For TaNbC2 (P4/mmm), the Fermi velocity is to be brought to 8.534 ×10⁵ m/s, within 0.008 ×10⁵ m/s, by choice of strain along [110] under uniaxial stress. Each run is a calculation with TPSS in VASP. Only the following settings are available for calculation: -0.75, 0, +0.75 and +1.5 %.

A first calculation at 0 % returns 8.668 ×10⁵ m/s. Too high. To find the direction, a second run follows at +1.5 %, with the result 8.532 ×10⁵ m/s. The tolerance is met, so no further run is needed.